We want to know at which biaxial strain in the (001) plane the minimum direct gap of SiGeSnS6 (Cc) reaches 1.872 eV, within 0.004 eV. We answer this with PBE calculations in GPAW 26.7.0. Before these calculations, all structures were relaxed with a different method, r2SCAN. Runs are available at -3, -2, -1 and 0 % and at no other settings.

The first run, at -2 %, gives 1.846 eV.

The value lies below the target. One point does not show the direction of change, so we try 0 % next and get 1.897 eV.

At -1 %, the available setting closest to the linear estimate of -1.0 % from the last two runs, the result is 1.873 eV.

This is within the tolerance, so the search is complete.